Which of 16 crystals that contain tantalum has a minimum direct gap of 3.369 eV, to within 0.090 eV? The minimum direct gap is calculated for one candidate after another with revTPSS in VASP. The crystal structures used here had been relaxed beforehand with PBE.

Known values of mean atomic mass for the candidates are collected below.

```
candidate	mean atomic mass (u)
Ta2O5 (Pmmn)	63.13
YTaO4 (C2/m)	55.64
YTaO4 (C2/c)	55.64
NaLiTaNbO6 (R3)	39.98
Ta2O5 (Pmm2)	63.13
KLiTaNbO6 (R3)	41.59
TaInSi2O8 (I-4m2)	39.99
TaSbO5 (I4mm)	54.67
LiTaNbHO6 (R3)	37.78
Ta2O5 (I4/mmm)	63.13
La2ScTaO7 (Cmmm)	55.97
Ba2TaBiO6 (C2/m)	76.06
Ta2O5 (Pbam)	63.13
LiTaO3 (R-3c)	47.18
TaAlO4 (P-4m2)	45.32
LuTaN2F2 (P-4m2)	70.32
```

Guiding the choice is a rule from earlier results for crystals that contain tantalum: as mean atomic mass rises, minimum direct gap mostly falls. For the first candidate, Ba2TaBiO6, the minimum direct gap comes out at 2.584 eV. The value lies below the target. A candidate with a lower mean atomic mass is needed. Ta2O5 (Pmm2), at 63.13 u, gives 2.687 eV. Since the result is too low, TaSbO5 is chosen next for its lower mean atomic mass of 54.67 u, and it gives 2.048 eV. This moved away from the target. Clearly mean atomic mass is not the only factor, as TaSbO5 shows, and the search continues. Since the result is too low, LiTaNbHO6 is chosen next for its lower mean atomic mass of 37.78 u, and it gives 3.786 eV. Next, KLiTaNbO6 is chosen, since its mean atomic mass of 41.59 u lies nearest to the 41.83 u given by a straight line through the last two results. It gives 2.642 eV. From the last two results, a straight line points to a mean atomic mass of about 39.17 u. Closest to that is NaLiTaNbO6, with 39.98 u, which gives 3.284 eV. That matches 3.369 eV closely enough, so the search stops after six runs.